# Search among crystals of space group Cm for a target minimum direct gap

I looked among 12 crystals of space group Cm for a minimum direct gap of 0.419 eV, within 0.050 eV. The minimum direct gap was calculated for one candidate after another, with WC in FLEUR. I had relaxed the crystal structures with PBEsol before these calculations. I already had the mean atomic mass for each candidate, as given below.

\begin{tabular}{lr}
\hline
candidate & mean atomic mass (u) \\
\hline
Sc2AlInN4 & 35.97 \\
YSc3GaN5 & 36.35 \\
YSc3AlN5 & 32.08 \\
GaAlP2 & 39.66 \\
Ge2TeS & 76.23 \\
Sc4AlInN6 & 33.81 \\
Lu2AlGaS5O & 62.29 \\
YSc3InN5 & 40.86 \\
AlGaIn2S5O & 50.26 \\
Al2Ga2SbAsP2 & 56.51 \\
SiGe & 50.36 \\
MgZnO2 & 30.42 \\
\hline
\end{tabular}

I relied on a trend seen in earlier results for crystals of space group Cm: where the mean atomic mass is higher, the minimum direct gap mostly falls.

1. I started with YSc3AlN5, which gives 0.837 eV.
2. The result lies above the target, so the next candidate was GaAlP2, with a higher mean atomic mass of 39.66 u. Its result is 1.789 eV.
3. Here the result for GaAlP2 went against the rule of thumb, away from the target. Since the mean atomic mass does not settle it, the search continues. Since the result is too high, the next candidate has a higher mean atomic mass. I chose Ge2TeS (76.23 u), which gives 0.444 eV.

This crystal is the one I was looking for.